# Screening crystals that contain titanium for a target Debye temperature

The search covers 12 crystals that contain titanium, with the goal of a Debye temperature of 774 K within 20 K. One candidate at a time is calculated with PET-MAD-S 1.6, run in UPET.

For all candidates, the mean atomic mass is known in advance, as shown below.

```
candidate   structure  mean atomic mass (u)
Ti2PdPtSi4         Pm                    64
ZrHfTiN3         P3m1                    60
TiMo3CN3         P3m1                    49
Ti4VN5           Immm                    31
TiNb3WC5          R3m                    57
Ti2AlCu          Pmmm                    47
TiTaGe2          P4mm                    94
Hf4TiC2N3         R3m                    83
Hf2Ti6CN3        C2/m                    58
TiNbSiC           R3m                    45
TiAl2Ag         P-6m2                    52
Ti3Mo3C2N4      P-3m1                    43
```

In earlier results for crystals that contain titanium, candidates with a higher mean atomic mass have mostly had a lower Debye temperature. This is used here to narrow the choice. For Ti4VN5, the first candidate, the result is 808 K. Since the last result is too high, Ti3Mo3C2N4 is chosen next for its higher mean atomic mass of 43 u. The calculation gives 760 K. This crystal meets the requirement, and the search is complete after two runs.